This search covers 12 crystals that contain niobium. The target elastic constant C44 is 94.8 GPa, with a tolerance of 5.0 GPa. One candidate at a time is calculated with MACE-MPA-0, using MACE. Earlier calculations give the volume per atom of each candidate. The table lists them.

```
candidate    structure  volume per atom (Å³)
Ba2ScNbSe6       Fm-3m                 28.13
TaNbTe8           P422                 29.67
NbRh3       Cu3Au type                 14.96
TaNb4CN4          P3m1                 11.05
NbRe2        CdI2 type                 16.56
ZrNbPb2O6         P4/m                 14.24
NbGe2Sn          P-4m2                 27.70
HfNbCrN3          P3m1                 10.25
La2NbCoS6       P4/mmm                 20.43
Zr4NbN5         I4/mmm                 12.01
NbVPC              R3m                 12.61
Nb2MoCN2        I4/mmm                 11.23
```

Among crystals that contain niobium, a larger volume per atom mostly goes with a lower elastic constant C44. Earlier results show this. We use it to choose the next candidate.

The first candidate is La2NbCoS6. Its elastic constant C44 comes out at 15.3 GPa. Since the result is too low, the next candidate has a smaller volume per atom. It is HfNbCrN3, whose volume per atom is 10.25 Å³. The calculation gives 132.2 GPa. A linear estimate suggests a volume per atom of about 13.51 Å³. No remaining candidate is closer to this than ZrNbPb2O6, at 14.24 Å³. The calculation gives 39.4 GPa. Drawing a straight line through the two latest results gives a volume per atom of about 11.86 Å³. The nearest candidate left is Zr4NbN5, with a volume per atom of 12.01 Å³. Its result is 80.9 GPa. A linear estimate from the last two results points to a volume per atom of about 11.26 Å³. The closest remaining candidate is Nb2MoCN2, with 11.23 Å³. Its result is 39.7 GPa. The result for Nb2MoCN2 is further from the target than before. This runs against the rule of thumb. Other factors besides the volume per atom play a part. The search continues. Since the result is too low, the next candidate has a smaller volume per atom. It is TaNb4CN4, whose volume per atom is 11.05 Å³. The calculation gives 96.8 GPa. This crystal meets the target within the tolerance. No further candidates are needed.